Searching among crystals of space group R3 for a chosen mean nearest-neighbour distance

We go through 11 crystals of space group R3 one at a time, computing the mean nearest-neighbour distance with r2SCAN in VASP, until one lands within 0.02 Å of 2.02 Å.

For guidance we list the known mean atomic mass of each candidate:

```
candidate  mean atomic mass (u)
Al3Pd4Si                   66.8
Li7NbO6                    17.0
Li7VO6                     14.0
Li7TaO6                    23.3
NbV3W2C3                   72.2
CsKSnH6O6                  26.2
InSnPS6                    50.8
AlRuBi2O6                  64.2
FeRuBi2O6                  67.1
Sc2FeRuO6                  34.3
CsCdP3O6                   39.5
```

The choice follows a trend from earlier results: in crystals of space group R3, the mean atomic mass and mean nearest-neighbour distance mostly rise together, so a higher mean atomic mass points to a larger mean nearest-neighbour distance.

1. We start with Li7TaO6 and get 1.91 Å.
2. We need a higher value and turn to Sc2FeRuO6, with a higher mean atomic mass of 34.3 u. It returns 2.01 Å.

Sc2FeRuO6 yields 2.01 Å, close enough to 2.02 Å. Done after two runs.